The question: at which share of Ni replaced by Pt does the density of NiSi (Pnma) reach 6.912 g/cm³, within 0.400 g/cm³? Calculations with PBEsol in the unnamed code answer it. Only the settings 0, 25, 50, 75 and 100 % are open to us.

We begin at 75 %. The result is 11.103 g/cm³. This value is too high. One run does not show which way to go. So a second run is made at 25 %, and it gives 7.961 g/cm³. Draw a straight line through the last two results. It meets the target near 8 %. We run the nearest setting, 0 %, and get 6.100 g/cm³. 0 % and 25 % are neighbouring settings. The target of 6.912 g/cm³ lies between their results. Neither result is within the tolerance. The closest run is 0 %, at 6.100 g/cm³. A straight line between the two results reaches the target at about 11 %.